Which of 9 crystals of space group P-6m2 has a longitudinal speed of sound of 4.941 km/s, within 0.100 km/s? The longitudinal speed of sound is calculated with PET-OMat-S in UPET 0.3.1, one candidate at a time. Below, each candidate is listed with its mean atomic mass, which is known beforehand.

```
candidate,mean atomic mass (u)
Ti2MoSiC2,40.6
InCu2Sn,90.2
TiMn6Al3As3,52.6
LaAlGa,78.5
Cr4GaTlC2,63.3
WN2,70.6
Ni2CuMo,69.2
Ag4Pt3Ir,151.1
KHgCO3F,45.5
```

Earlier results for crystals of space group P-6m2 show that those with a higher mean atomic mass mostly have a lower longitudinal speed of sound. This guides the choice.

First, Cr4GaTlC2 is calculated. The result is 5.289 km/s.

To bring the value down, we pick a crystal whose mean atomic mass is higher: WN2, at 70.6 u. The result is 7.237 km/s.

Contrary to expectation, the result for WN2 lies further from the target. The mean atomic mass is only a rough guide, and we continue. Since the value is too high, we choose InCu2Sn, whose mean atomic mass is higher, at 90.2 u. Its result is 3.583 km/s.

The linear estimate from the last two results is a mean atomic mass of about 82.9 u. Of the crystals left, LaAlGa, at 78.5 u, is nearest, and it gives 4.910 km/s.

The search is therefore complete after four runs, and this crystal is the answer.